**Setting the volume per atom of NaSr2CBr (P4mm) by variation of strain along [100] under uniaxial stress**

Using PBE in Quantum ESPRESSO 7.5, runs on NaSr2CBr (P4mm) are made at several values of strain along [100] under uniaxial stress until the volume per atom comes to 30.788 Å³, within 0.005 Å³. It should be recorded that runs were possible at -0.75, 0, +0.75 and +1.5 % and at no other settings.

At −0.75 %, the result was 30.709 Å³. Given that stretching a crystal usually gives it more volume, a value that is too low indicates on which side the next setting should lie. Accordingly, 0 % was chosen and gave 30.761 Å³. Since the last step did not go far enough, +1.5 % was tried next. The result was 30.799 Å³. The last two results, joined by a straight line, indicate roughly +1.07 %. At +0.75 %, the closest setting, the result was 30.776 Å³. The target of 30.788 Å³ is bracketed by the results for +0.75 % and +1.5 %, which are neighbours among the available settings. Both miss the tolerance, so no setting is accepted. The result for +1.5 % is the closest, at 30.799 Å³. By linear interpolation the target would be reached at about +1.14 %.